The mean nearest-neighbour distance of crystals that contain niobium and a search for a chosen value

This search asks which of 12 crystals that contain niobium reaches a mean nearest-neighbour distance of 1.91 Å, within 0.03 Å. We use PBEsol in the unnamed plane-wave code and calculate one candidate at a time.

To guide the search, we can use the mean atomic mass of each candidate, which is already known and given in the table.

```
candidate	structure	mean atomic mass (u)
NbPt2	I4/mmm	161.0
Nb2C	P-31m	65.9
Nb5Al2C3	R-3m	55.5
Hf2TiNbN4	I-4m2	69.2
Nb8Au	I4/mmm	104.5
NbAlO4	Cmc2_1	30.6
Y2TaNbO8	P1	48.3
TiNbCr2O8	Cmmm	31.1
NbCuN2	R-3m	46.1
Nb6CoRh	P-4m2	89.9
Ta7NbC2N2	Pm	117.6
Nb2Al3Ir	P6_3/mmc	76.5
```

Our choice was guided by earlier results for crystals that contain niobium, which show that those with a higher mean atomic mass mostly also have a larger mean nearest-neighbour distance.

First we calculate Nb6CoRh, which gives 2.60 Å. Since we are above the target, we look for a lower mean atomic mass. For NbAlO4 it is 30.6 u, and the result is 1.83 Å. A straight line through the last two results puts the target at a mean atomic mass of about 36.8 u. Of the candidates left, TiNbCr2O8 comes nearest, with 31.1 u, and it gives 1.93 Å. This crystal fulfils the target of 1.91 Å. It is the one we were looking for, found after three runs.